Among 14 crystals that contain aluminium, one with a band gap of 1.351 eV within 0.200 eV is searched for. Each candidate is calculated in turn with PW91 using Quantum ESPRESSO 7.5. The crystal structures were relaxed with PBEsol before these calculations. For each candidate, the known mean atomic mass is given in the following table.

| candidate | mean atomic mass (u) |
|---|---|
| GaAl3As4 (Amm2) | 56.3 |
| AlGaO3 (R3c) | 28.9 |
| ScAlN2 (P3m1) | 25.0 |
| Ta2Al3 (P4/m) | 88.6 |
| ScAlGaN3 (P3m1) | 30.6 |
| AlN (wurtzite) | 20.5 |
| YAlN2 (C2/m) | 36.0 |
| MgHfAl2O6 (P4/mmm) | 35.3 |
| AlGaIn2N4 (Pm) | 47.8 |
| AlIn3N4 (Pm) | 53.4 |
| Al4SbAsP2 (Pmm2) | 45.8 |
| AlTlPt4P3I3 (P3m1) | 123.8 |
| NbAl2Ni9 (P4/mmm) | 56.3 |
| InAlN2 (Cm) | 42.5 |

For crystals that contain aluminium, earlier calculations indicate that the band gap is mostly smaller where the mean atomic mass is higher. Candidates are selected with this in mind.

For AlN, the first candidate, the band gap comes out as 4.186 eV. Since the value is too high, Ta2Al3 is calculated next for its higher mean atomic mass of 88.6 u. The result is 0.000 eV. This is too low, so a crystal with a lower mean atomic mass is taken next: GaAl3As4, with 56.3 u. It gives 1.113 eV. A straight line through the last two results puts the target at a mean atomic mass of about 49.4 u. AlGaIn2N4 comes nearest among those left (47.8 u) and gives 0.971 eV. Contrary to the rule of thumb, AlGaIn2N4 lies further from the target, which shows that the mean atomic mass alone does not decide. The search goes on. Since the value is too low, InAlN2 is calculated next for its lower mean atomic mass of 42.5 u. The result is 1.220 eV. With five runs made in total, this crystal is identified as the one sought.